At which share of Se replaced by S does the electron affinity of GeSe (single layer) reach 3.489 eV, within 0.006 eV? LDA calculations in VASP 6.6.1 answer this. The available settings are 0, 25, 50, 75 and 100 %, and no others.

The first run, at 25 %, gives 3.553 eV. The result is above the target, and the direction to move is not yet known. A run at 50 % gives 3.517 eV. From a straight line through the last two points, the target lies at about 69 %. At 75 %, the nearest available setting, the run gives 3.491 eV. The result is close enough to 3.489 eV, and the search ends here.